Which of 11 crystals that contain magnesium has a Young's modulus of 46 GPa, within 2 GPa? The Young's modulus is calculated for one candidate at a time, with PET-MAD-S 1.6+D3(BJ) in UPET 0.3.1. The volume per atom of each candidate is known from earlier calculations. The table below lists them.

```
candidate           volume per atom (Å³)
MgCl2 (R-3m)                       22.14
MgZnSe2 (P-6m2)                    22.95
Mg3CdSeS3 (P3m1)                   23.81
Mg7CdTe2Se2S4 (Pm)                 25.90
Mg3ZnSi2Ge2N8 (P1)                 10.95
MgZnHgS3 (P3m1)                    22.35
MgSnPbBr6 (P312)                   31.53
Mg2Zn3SeS4 (R3m)                   21.10
Mg2SeS (P-4m2)                     24.09
MgZn4Se4S (Imm2)                   22.34
Mg2HgTe2Se (Imm2)                  31.44
```

Guide for this search: among crystals that contain magnesium, those with a larger volume per atom mostly have a lower Young's modulus. This comes from earlier results.

The search starts with Mg2Zn3SeS4, which gives 69 GPa. The value is too high, so the search moves to a larger volume per atom. MgZnSe2 has 22.95 Å³, and its result is 55 GPa. A straight line through the last two results puts the target at a volume per atom of about 24.14 Å³. Mg2SeS comes nearest among those left, at 24.09 Å³. It gives 51 GPa. The result is above the target. Mg7CdTe2Se2S4 has a larger volume per atom (25.90 Å³) and is tried next. It gives 47 GPa. This is the crystal that was looked for. The search ends here.